This search covers 13 crystals that contain copper, and the aim is a formation energy of -0.510 eV/atom within 0.020 eV/atom. Candidates are calculated one by one with PET-OMat-S+D3(BJ) in UPET 0.3.1. The table below lists the volume per atom for each candidate, taken from earlier calculations.

| candidate | volume per atom (Å³) |
|---|---|
| Cu2SiPbSe4 (I-4) | 24.19 |
| In4Cu4TeSe3S4 (P1) | 23.10 |
| InCuSeS (P1) | 22.55 |
| InCuTeS (P1) | 24.97 |
| TaCu3SeS3 (R3m) | 20.11 |
| RbTiCuN2 (P-4m2) | 16.38 |
| AlGaCuAgTe4 (I-4) | 28.49 |
| ZnCu2GeSe4 (I-4) | 21.61 |
| InCuCl4 (R-3m) | 22.76 |
| AlGaCu2Se4 (I-4) | 21.51 |
| CuAsCl4 (C2/m) | 22.57 |
| InCuSe2 (I-42d) | 24.34 |
| Al3CuP2Se2 (P-4m2) | 20.72 |

For crystals that contain copper, earlier results point to a link: a larger volume per atom usually comes with a higher formation energy. The search uses this as a guide.

1. First in line is InCuSe2, whose formation energy is -0.376 eV/atom.
2. Since the result is above the target, the next candidate has a smaller volume per atom. The choice is InCuSeS (22.55 Å³), which gives -0.433 eV/atom.
3. The last two results, joined by a straight line, point to a volume per atom near 20.13 Å³. Next is TaCu3SeS3, whose volume per atom of 20.11 Å³ is closest, and it gives -0.571 eV/atom.
4. According to a straight line through the last two points, a volume per atom of about 21.19 Å³ should meet the target. The closest remaining choice, AlGaCu2Se4 at 21.51 Å³, gives -0.496 eV/atom.

This crystal is the one the search was looking for, found after four runs.